For BiSbTe3 (P3m1), we seek the pressure at which the band gap equals 0.318 eV within 0.008 eV, using r2SCAN+D3(BJ) calculations in GPAW. For reference, the available settings are 0, 0.5, 1 and 2 GPa, and no others.

At 0 GPa, the first calculation yields 0.411 eV. A value above the target at the outermost setting leaves settings on one side only. The next, 0.5 GPa, yields 0.361 eV. The last two points define a straight line that meets the target at about 0.93 GPa. At 1 GPa, the closest available setting, the value is 0.323 eV. That is close enough to the target of 0.318 eV, and the search stops here.